The question is at which biaxial strain in the (001) plane the density of TaVO5 (Pnma) reaches 4.569 g/cm³, within 0.007 g/cm³. Calculations with PBEsol in VASP 6.6.1 answer it. The set of accessible settings is limited to -3.6, -2.4, -1.2 and 0 %.

At 0 %, the first run gives 4.478 g/cm³. Status: the value is too low. Known relation: stretching a crystal usually lowers its density. Next setting: −1.2 %. Result: 4.522 g/cm³. A straight line through the last two runs reaches the target at about −2.5 %. The nearest available setting is −2.4 %. It gives 4.569 g/cm³. The target of 4.569 g/cm³ is met within the tolerance. The search stops here.

All runs from this protocol are collected in the following table. They appear in the order of execution.

```
strain (%),density (g/cm³)
0,4.478
-1.2,4.522
-2.4,4.569
```